To determine which of 15 crystals of space group P3m1 has a volume per atom of 32.0 Å³ (tolerance 0.8 Å³), successive PBE calculations were performed in VASP, one candidate at a time.

The candidates and their known mean atomic masses are listed in the table below.

```
candidate    mean atomic mass (u)
Al3NiCu                        41
In8Sb3As2P3                    95
Ta2Mo3CN4                      72
Al4B4Sb5As3                    62
Co8RhIr                        77
Be2Cd2TeS3                     58
CdHgAsCl                      106
ZnHgSeS                        94
TiSi3O8                        22
CoNi2Pt3Si3                    94
Ge5Pb                          95
Zn3PbTe4                      114
MgZn7S8                        46
GaInBiAs                      117
Na3Li3P2                       19
```

In previous work on crystals of space group P3m1, crystals with a higher mean atomic mass were found for the most part to have a larger volume per atom. This observation informed the order in which candidates were examined.

The initial candidate was Ta2Mo3CN4, whose volume per atom came out at 10.6 Å³. The result lies below the target. The next candidate, GaInBiAs, has a higher mean atomic mass (117 u) and gave 31.6 Å³. This crystal thus satisfies the target of 32.0 Å³ and concludes the search.